**Searching among single layers for a prescribed maximum atomic spin moment**

Among 10 single layers, the aim is a maximum atomic spin moment of 1.276 μB (tolerance 0.100 μB). Candidates are calculated one by one using LDA in SIESTA.

Below, each candidate is given with its mean nearest-neighbour distance from prior calculations.

```
candidate  mean nearest-neighbour distance (Å)
MnS                                      2.208
NbCrSe4                                  2.495
VSnS4                                    2.386
Cr2TeSe2                                 2.538
HfVS4                                    2.388
FeBi2Se4                                 2.743
HfVTe4                                   2.740
CrBrO                                    2.102
MnBi2Te4                                 2.951
CoBr2                                    2.502
```

Prior data on single layers link a larger mean nearest-neighbour distance with a larger maximum atomic spin moment in most cases. This relation directs the search. We start with VSnS4, which gives 0.205 μB. The value is too low. Next comes Cr2TeSe2, with a larger mean nearest-neighbour distance of 2.538 Å, giving 3.129 μB. Linear estimation gives a mean nearest-neighbour distance of about 2.442 Å for the target. Among the candidates left, NbCrSe4 lies nearest at 2.495 Å, and its result is 2.472 μB. Since the value lies above the target, we choose HfVS4, a crystal with a smaller mean nearest-neighbour distance (2.388 Å). It returns 0.636 μB. Within the candidate set, the search yields no hit. The expected mean nearest-neighbour distance of the wanted crystal, inferred from the results and the guiding rule, lies between 2.388 Å and 2.495 Å. No untried candidate falls in this range. The closest computed value is 0.636 μB, for HfVS4.